For LiInTl2Cl6 (P-3m1), which pressure gives a lattice parameter c of 5.93 Å, to within 0.03 Å? Calculations with PET-OMat-S, run in UPET 0.3.1, will tell us. Calculations are possible at 0, 2, 4 and 6 GPa, but not at any setting in between.

Starting at 0 GPa, we obtain 6.37 Å. The value so far is too high. Since pressure usually shortens the lattice parameters, the next setting should be 2 GPa, which gives 6.07 Å.

The last step went in the right direction but not far enough, so the next run is at 6 GPa. It gives 5.79 Å. From a straight line through the two most recent points, the target lies near 4.0 GPa. At 4 GPa, the nearest available setting, the result is 5.91 Å. This result is close enough to the target, so no further runs are needed.

The runs discussed so far are summarised below, in the order in which they were performed.

```
pressure (GPa)  c (Å)
0                6.37
2                6.07
6                5.79
4                5.91
```